## Which of the crystals that contain tellurium has the wanted band gap

I looked for a band gap of 2.02 eV, within 0.06 eV, among 14 crystals that contain tellurium. Each candidate was calculated in turn, using r2SCAN in VASP 6.6.1.

From earlier calculations, the candidates have the following formation energies.

| candidate | structure | formation energy (eV/atom) |
|---|---|---|
| TiBeTeC | I2_12_12_1 | -0.0640 |
| SrCa2Te3 | C2/m | -1.9544 |
| Sc4GeSnTe8 | C222 | -0.9708 |
| Pb2Sb2Te3S2 | Cm | -0.2816 |
| CuBiTe2 | R-3m | -0.0643 |
| Li3SbTe4 | Cmmm | -0.5804 |
| KNaAlGaTe4 | I222 | -0.8283 |
| ZnCd3PbTe4Se | C222 | -0.4952 |
| ReTe2 | Pa-3 | 0.2050 |
| Cs2K3LiTeO2 | P-4m2 | -1.2695 |
| TiSn3Te8 | R-3m | -0.2757 |
| Mg2CdHg3Te6 | C2 | -0.5350 |
| Zn6Cd6TeSe2S9 | P31m | -0.8101 |
| NbTe4 | P4/mcc | -0.3639 |

Among crystals that contain tellurium, a higher formation energy mostly goes with a smaller band gap. That guides the choice here.

First up was ReTe2. The result was 0.00 eV.

The value was too low, so the next candidate needed a lower formation energy. Cs2K3LiTeO2 has -1.2695 eV/atom. Its result was 0.89 eV.

That falls short. A crystal with a lower formation energy should help, so I ran SrCa2Te3, whose formation energy is -1.9544 eV/atom. It gave 2.02 eV.

This one fits, so I stopped here.